Calculations with PBE (VASP) were run on one candidate after the other to find which of 11 crystals that contain scandium has an effective electron mass of 1.2 mₑ, with a tolerance of 0.1 mₑ.

The band gap of each candidate, known from earlier calculations, is listed in the following table.

```
candidate   structure  band gap (eV)
Sc4Al2GaN7       I4mm          0.308
YScIn2N4           Cm          1.054
ScBBi2O6           R3          2.985
LaScPbO4         I4mm          2.098
ScAlSi2O7          C2          4.553
BaSc2B2O7         R32          4.244
YSc4InN6           C2          0.744
La5ScO9            R3          3.812
Sc2AlBiO6         R32          1.696
LaScAl2O6        Imm2          3.698
Na2ScPCO7      P2_1/m          4.465
```

Since, for crystals that contain scandium, a larger band gap has mostly been found together with a larger effective electron mass, this trend served as a guide for the choice.

For Sc2AlBiO6, the first candidate, the result is 0.9 mₑ.

Below target. Next is LaScPbO4, chosen for its larger band gap (2.098 eV), with the result 0.5 mₑ.

This step, to LaScPbO4, took the result away from the target despite the rule of thumb, and the band gap is therefore not all that matters. Since the value is below the target, the next choice is ScBBi2O6, whose band gap is larger at 2.985 eV. The result is 1.1 mₑ.

The search thus ends with this crystal, which meets the target within the tolerance.